# Screening crystals that contain gold for a target maximum zone-centre phonon frequency without LO shift

Calculations with PET-OMat-S in UPET are run on 13 crystals that contain gold in turn. The aim is a maximum zone-centre phonon frequency without LO shift of 137.2 cm⁻¹. The tolerance is 7.0 cm⁻¹. The table below gives the known mean atomic mass of each candidate.

```
candidate	structure	mean atomic mass (u)
BaHfAl4Au4	P4mm	121
AlIn4AuAs5P	Cm	91
Cs2LuAuI6	P4/mmm	140
InAu2As2P	P3m1	115
NiCuAuSn	Pmm2	109
MgAuBi	P4/nmm	143
InAu2PdSn4	P2/m	136
Ni2AuSn	Heusler	108
ZrAu2	I4/mmm	162
Au3SnSb	P2/m	166
HfGaAu	half-Heusler	148
In3CuAu2Sn6	P-3m1	126
Nb3Au	Pm-3n	119
```

For crystals that contain gold, earlier results show a trend. Where the mean atomic mass is higher, the maximum zone-centre phonon frequency without LO shift is mostly lower. The choice of candidates follows this trend.

The search begins with HfGaAu, which gives a maximum zone-centre phonon frequency without LO shift of 167.3 cm⁻¹. The result lies above the target. The search moves to a higher mean atomic mass. The next candidate is ZrAu2, with 162 u. It yields 170.5 cm⁻¹. The rule of thumb fails for ZrAu2, whose result moved away from the target. This shows that the mean atomic mass does not explain everything. The search proceeds. Since the value is too high, the next crystal needs a higher mean atomic mass. Au3SnSb has a mean atomic mass of 166 u. Its calculated value is 140.0 cm⁻¹. This crystal is the one that was looked for. The search ends here.